We seek the share of Ga replaced by Al at which Ga6SbAs3P2 (Cm) has a band gap of 1.503 eV, within 0.050 eV. The answer comes from r2SCAN calculations in VASP. The available settings are 0, 33.3, 50, 83.3 and 100 %. No others can be used.

A first run at 0 % gives 0.560 eV. The search started from an extreme setting. That run gave a value that was too low. All remaining settings therefore lie on one side. The next choice was 50 %, which gave 1.072 eV. The last step went the right way but not far enough. So the next run is at 100 %, further on. It gives 1.469 eV. The value falls within the tolerance. The search took three runs in all.